Finding the share of Se replaced by S that gives CdSe (zinc blende) a chosen lattice parameter a

At what share of Se replaced by S does the lattice parameter a of CdSe (zinc blende) come to 5.8809 Å, within 0.0100 Å? Calculations with r2SCAN in VASP 6.6.1 answer this. The available settings are limited to 0, 25, 50, 75 and 100 %.

The first calculation is done at 25 %. It comes out at 6.0735 Å. Since the value is too high and one run shows no direction, we add a run at 0 %. It comes out at 6.1378 Å. Drawing a straight line through the last two results, we expect the target near 100 %. We take the closest available setting, 100 %, and get 5.8836 Å. That is within the tolerance, so the search ends here.

All the runs from this section are collected in the following table, in the order in which they were done.

```
share replaced (%)   a (Å)
25                  6.0735
0                   6.1378
100                 5.8836
```